## Screening of point defects in crystals that contain carbon for change in volume per atom

The objective is to find, among 10 point defects in crystals that contain carbon, a crystal whose change in volume per atom is 1.5 % within 0.1 %. Each candidate is calculated separately with PET-OMAD-S+D3(BJ) in UPET.

The candidates and their distance to the site's neighbours, as obtained in earlier calculations, are listed in the table below.

```
candidate  crystal structure                      defect  mean distance to neighbours (Å)
Si7Ge2C3                  Cm  Bi-doped, cell of 36 atoms                           2.5780
GeSiC2                 P-6m2   N-doped, cell of 36 atoms                           1.8018
Ti4GeC3                P-43m  As-doped, cell of 32 atoms                           2.3805
Mg2C            antifluorite  Ag-doped, cell of 24 atoms                           2.4388
Si5SnC6                   R3   B-doped, cell of 24 atoms                           1.9945
SiSnC2                  P3m1                     12.5% B                           1.8368
GeC                     P3m1  Al-doped, cell of 30 atoms                           1.9911
Ta2NbVC2                P3m1                    16.7% Ti                           2.1028
Si7Ge6C                   R3   B-doped, cell of 28 atoms                           2.0748
TiSiC2                P6_3mc                      25% Sb                           2.0895
```

Earlier results for point defects in crystals that contain carbon show that those with a larger distance to the site's neighbours mostly have a larger change in volume per atom. This guides the choice of the next candidate.

Starting with As-doped Ti4GeC3, the calculation yields a change in volume per atom of -0.1 %. To raise the result, the next crystal has a larger distance to the site's neighbours: Bi-doped Si7Ge2C3, at 2.5780 Å. Its calculation gives 1.8 %. Since the result exceeds the target, the next candidate should have a smaller distance to the site's neighbours. This is Ag-doped Mg2C (2.4388 Å), which gives 0.8 %. Outcome: the target of 1.5 % was not reached. Taken together with the guiding rule, the results so far place the wanted distance to the site's neighbours between 2.4388 Å and 2.5780 Å. No candidate not yet tried has a value in that interval, and the search has accordingly been stopped. The closest value obtained was 1.8 %, for Bi-doped Si7Ge2C3.